Finding the biaxial strain in its plane that gives MoS2 (single layer) a target band gap

Which biaxial strain in its plane gives MoS2 (single layer) a band gap of 1.56 eV, within 0.05 eV? We address this with LDA calculations in GPAW. Calculations are available only at 0, +1.5, +3 and +4.5 %.

We begin with 0 %, which gives 1.86 eV. Starting from the end of the range gives a value that exceeds the target. All remaining settings lie on one side. The next choice is +3 %, giving 1.23 eV. The last two runs define a straight line. This line meets the target at about +1.4 %. We use +1.5 %, the nearest available setting, and obtain 1.58 eV. It matches 1.56 eV within the tolerance. The search ends after three runs.